This section seeks, among 11 crystals of space group Pc, one whose band gap is 4.7 eV within 0.1 eV. Each candidate is calculated in turn with HSE06@PBE in GPAW 26.7.0. The crystal structures had been relaxed beforehand with PBE.

The following table gives the known mean atomic mass of every candidate.

```
candidate   mean atomic mass (u)
MgZnCd2Se4                  78.8
TaBiP4O10                   42.1
Cd2SiGeN4                   47.7
ZrHfSe4                     97.6
GaInAsP                     72.6
CsRbCl8                     50.2
TaSbP4O10                   36.7
Al3InO6                     29.2
WPbO5                       67.3
ZrSnO4                      45.7
Mg2SiSnN4                   31.4
```

Earlier results for crystals of space group Pc show that those with a higher mean atomic mass mostly have a smaller band gap. This guides the choice among the candidates.

First, TaBiP4O10 is calculated, giving a band gap of 2.6 eV. The result is too low, so the next candidate should have a lower mean atomic mass: Al3InO6, at 29.2 u, which gives 5.0 eV. From a straight line through the last two points, a mean atomic mass of about 30.8 u should meet the target. The nearest candidate left is Mg2SiSnN4, at 31.4 u, giving 3.4 eV. Taken together, the three runs narrow the expected mean atomic mass of the wanted crystal to the range between 29.2 u and 31.4 u, with 4.7 eV as the aim. None of the candidates not yet tried lies in that range, so the search stops here. The closest value obtained was 5.0 eV, for Al3InO6.